Task: find the biaxial strain in the (001) plane at which MgTe (rock salt) has a density of 4.819 g/cm³ ± 0.006 g/cm³, using PBEsol in Quantum ESPRESSO. No setting other than 0, +0.5, +1 and +1.5 % can be run.

At +0.5 %, the first result is 4.858 g/cm³.

The current result is too high. Because stretching a crystal usually lowers its density, the step goes to +1 %. It gives 4.822 g/cm³.

That meets the target 4.819 g/cm³ within the tolerance. Search complete after two runs.